Calculations with PET-OMAD-S in UPET are used to determine the share of Mo replaced by Ta at which Mo (bcc) attains a volume per atom of 15.8 Å³, to within 0.1 Å³. Runs are possible at no settings other than 0, 25, 50, 75 and 100 %, so the question can be answered only to within the spacing of this set.

The first run, at 100 %, gives 17.7 Å³. The search began at an end of the available settings, where the result proved too high. With every remaining option on the opposite side, the natural next step was 75 %, and it produced 16.9 Å³. Drawing a straight line through the last two points, one expects the target near 41 %. The run at 50 %, the nearest setting to this, yields 16.3 Å³. A linear estimate from the last two results places the target at about 29 %, so the next run is made at 25 %, the closest setting available, and gives 15.8 Å³. This meets the target 15.8 Å³ within the tolerance, which concludes the search after four runs.